Among 9 crystals of space group Pm-3m, a crystal with a linear thermal expansion coefficient at 300 K of 18.09 ×10⁻⁶/K is sought, with a tolerance of 0.30 ×10⁻⁶/K. Each candidate is calculated in turn, using PET-OMAD-S in UPET. For each candidate, the Debye temperature is available from earlier calculations. The table that follows gives these values.

| candidate | elastic Debye temperature (K) |
|---|---|
| Hf4C3N | 518.8 |
| Sc3InO | 437.8 |
| HfTi3N4 | 678.8 |
| Sc3HfN4 | 743.8 |
| Sc3TiN4 | 941.3 |
| Ba3SrTe4 | 174.5 |
| La4PS3 | 266.3 |
| Sc3ZrN4 | 843.5 |
| Ta3NbC4 | 506.8 |

Earlier results for crystals of space group Pm-3m show that those with a higher Debye temperature mostly have a smaller linear thermal expansion coefficient at 300 K. This guides the choice of candidates.

The search starts with HfTi3N4, which gives 8.62 ×10⁻⁶/K. Being below the target, this calls for a candidate with a lower Debye temperature. Ba3SrTe4, at 174.5 K, gives 18.06 ×10⁻⁶/K. This value is within the tolerance. The search thus ends after two runs with this crystal.